Finding the share of Ge replaced by Sn for a set volume per atom in SiGe3O8 (Pmmm)

The search varies the share of Ge replaced by Sn until the volume per atom of SiGe3O8 (Pmmm) matches 9.77 Å³ within 0.20 Å³, using PBE in VASP. Only the settings 0, 33.3, 66.7 and 100 % are available for this search.

The first run, at 33.3 %, gives 10.09 Å³.
That exceeds the target. To learn which way to go, a second run at 100 % follows and returns 11.49 Å³.
The value moved away from the target. A run on the other side, at 0 %, gives 9.31 Å³.
The settings 0 % and 33.3 % are neighbours, and the target of 9.77 Å³ lies between their results, but neither result falls within the tolerance. The closest is 33.3 %, with 10.09 Å³. A straight line between the two results reaches the target at about 20 %.